# Locating the biaxial strain in the (001) plane that yields a desired volume per atom for CoF2 (P4_2/mnm)

The aim is a volume per atom of 11.80 Å³ (tolerance 0.02 Å³) for CoF2 (P4_2/mnm), to be reached by varying the biaxial strain in the (001) plane. Calculations use PET-OMat-S in UPET 0.3.1. Calculations are available only at -3.6, -2.4, -1.2 and 0 %.

At 0 %, the initial calculation yields 12.11 Å³. -1.2 % is chosen next because the value is too high and stretching a crystal usually gives it more volume. This run gives 11.95 Å³. The last two results, joined by a straight line, meet the target at roughly -2.3 %. At -2.4 %, the nearest setting, the calculation yields 11.79 Å³. No further adjustment is required, as this result meets the tolerance.